Looking for the biaxial strain in the (0001) plane that gives ZrHfS4 (P-3m1) the wanted mean nearest-neighbour distance

This search looks for the biaxial strain in the (0001) plane that brings the mean nearest-neighbour distance of ZrHfS4 (P-3m1) to 2.547 Å (tolerance 0.002 Å). Calculations use PBE+D3(BJ) in VASP. The available settings are limited to -2.4, -1.2, 0, +1.2 and +2.4 %, and the answer must be sought among these.

The first run, at -2.4 %, gives 2.528 Å. The value so far is too low. Since stretching a crystal usually moves its atoms apart, the next run uses 0 %, which gives 2.546 Å. That is within the tolerance, so the search stops here after two runs.